Searching crystals of space group Pmm2 for a given transverse speed of sound

Of 11 crystals of space group Pmm2, one is sought whose transverse speed of sound is 4.166 km/s, within 0.100 km/s. Runs use PET-MAD-S 1.6 in UPET, one candidate after another.

From earlier calculations, the candidates have the following values of mean nearest-neighbour distance.

```
candidate    mean nearest-neighbour distance (Å)
B4SbAsP2                                   2.032
ZnCdSeS                                    2.437
Mg3Zn5Te8                                  2.677
TaWMo2As4                                  2.562
HfTi2TaN4                                  2.160
Ag3Au3Sn2                                  2.903
YScIn2N4                                   2.299
Zn2Cd4Te5Se                                2.709
TiWC2                                      2.177
Si5Ge2Pb5                                  2.591
MgZnTeSe                                   2.562
```

Among crystals of space group Pmm2, a larger mean nearest-neighbour distance has mostly gone with a lower transverse speed of sound in earlier results. The search uses this as a guide, within crystals of space group Pmm2. First candidate: B4SbAsP2. It gives 5.171 km/s. Above the target, so the search moves to a larger mean nearest-neighbour distance. TiWC2, with 2.177 Å, gives 4.120 km/s. This is the crystal that was looked for, so the search ends here.